### Pressure as a means to set the lattice parameter b of Ga2Cd3Pt3 (Pmm2)

The aim here is to find the pressure that gives Ga2Cd3Pt3 (Pmm2) a lattice parameter b of 5.799 Å, within 0.020 Å. All runs use PET-MAD-S 1.6, in UPET. The available runs are limited to 0, 4, 8 and 16 GPa.

At 4 GPa, the first run gives 5.849 Å. The next run uses 16 GPa and gives 5.649 Å. This choice follows from the last result, which was too high, and from the fact that pressure usually shortens the lattice parameters.

A linear estimate from the last two runs puts the target near 7.0 GPa. The closest available setting is 8 GPa, which gives 5.765 Å. No setting meets the target of 5.799 Å. It lies between the results for 4 GPa and 8 GPa, which are neighbours. Both miss the tolerance. The nearest result is 5.765 Å, from 8 GPa. Linear interpolation puts the target at about 6.4 GPa.